The question is which of 9 crystals of space group I4/mcm has a minimum direct gap of 1.17 eV, within 0.06 eV. The minimum direct gap is calculated with r2SCAN in the unnamed code, one candidate at a time. Here are the formation energies of the candidates, taken from calculations done before:

\begin{tabular}{lr}
\hline
candidate & formation energy (eV/atom) \\
\hline
CdPbS2 & -0.603 \\
SrTiO3 & -3.459 \\
InTlS2 & -0.702 \\
SrSnO3 & -2.477 \\
InTlTe2 & -0.493 \\
AlGaO3 & -2.210 \\
InTlSe2 & -0.675 \\
GaBiO3 & -1.571 \\
BaZrO3 & -3.600 \\
\hline
\end{tabular}

For crystals of space group I4/mcm, previous results suggest that the formation energy and the minimum direct gap tend to move in opposite directions. So a candidate with a higher formation energy is likely to have a smaller minimum direct gap. The first candidate is InTlTe2, and its minimum direct gap comes out at 1.07 eV. Too low. A lower formation energy should help, so CdPbS2 is next, with a formation energy of -0.603 eV/atom, and it gives 0.37 eV. With CdPbS2 the value went the wrong way, which shows that the formation energy is not the only factor. To bring the value up, the next candidate needs a lower formation energy. That is AlGaO3, with -2.210 eV/atom, which gives 1.15 eV. So this crystal is the one, found after three runs.